Target: a density of 6.21 g/cm³, within 0.30 g/cm³, among 14 crystals of three elements. Candidates were calculated one by one with PBEsol in VASP. For all candidates the mean atomic mass is already available:

| candidate | structure | mean atomic mass (u) |
|---|---|---|
| Cd8SeS7 | P2/m | 75.17 |
| Mg4ReN4 | P-43m | 37.72 |
| Sc2Fe17C3 | R-3m | 48.88 |
| Ga3In5Se8 | C2 | 88.44 |
| ZrTa2C3 | P-3m1 | 81.53 |
| Ni2RuPb | Heusler | 106.41 |
| Nb3MoN4 | Pm-3m | 53.84 |
| Nb3WMo3 | R3m | 107.20 |
| Ta6ZnNi | Pm-3 | 151.22 |
| Zn2CdS3 | Cmc2_1 | 56.56 |
| Al3Cu3Ru4 | C2/m | 67.59 |
| In2AuSn2 | I4/mmm | 132.81 |
| CuBiO2 | Pnma | 76.13 |
| La2SeS | P4/mmm | 97.21 |

The choice is guided by earlier results for crystals of three elements: in these, a higher mean atomic mass usually comes with a higher density.

The search starts with Zn2CdS3, giving 4.49 g/cm³.

Since the value falls short, we chose Cd8SeS7, with a higher mean atomic mass of 75.17 u, and obtained 6.22 g/cm³.

This crystal matches the target of 6.21 g/cm³, and the search stops.